### Screening crystals of four elements for a specified effective hole mass

Among 10 crystals of four elements, one with an effective hole mass of 1.5 mₑ, within 0.1 mₑ, was to be found. Candidates were calculated one at a time with r2SCAN+rVV10 in VASP 6.6.1.

The table below gives the band gap for each candidate, as obtained in earlier calculations.

| candidate | band gap (eV) |
|---|---|
| ScGaTeSe2 (R3m) | 0.44 |
| W4TeSe4S3 (Pm) | 1.03 |
| Sc4Te2Se3S (Cm) | 0.50 |
| HfSn2Se3S3 (Cm) | 0.68 |
| LaScAl2O6 (P4/mmm) | 2.38 |
| ScGe2SbS5 (P3m1) | 0.86 |
| Rb2Al2Sb2O7 (P-3m1) | 3.85 |
| Zn3Bi2S2Cl8 (C2/m) | 3.00 |
| AgBiP2Se6 (R-3) | 1.63 |
| Li2MgSnS4 (Pc) | 3.04 |

Earlier results for crystals of four elements show that those with a larger band gap mostly have a larger effective hole mass, and this was used to guide the choice of candidates.

First, ScGaTeSe2 was calculated, with a result of 0.6 mₑ. Too low a result was obtained, and the next candidate, AgBiP2Se6, was picked for its larger band gap of 1.63 eV. Its result is 1.5 mₑ. This agrees with the target of 1.5 mₑ within the tolerance, and the search was concluded with this crystal. In total, two runs were made.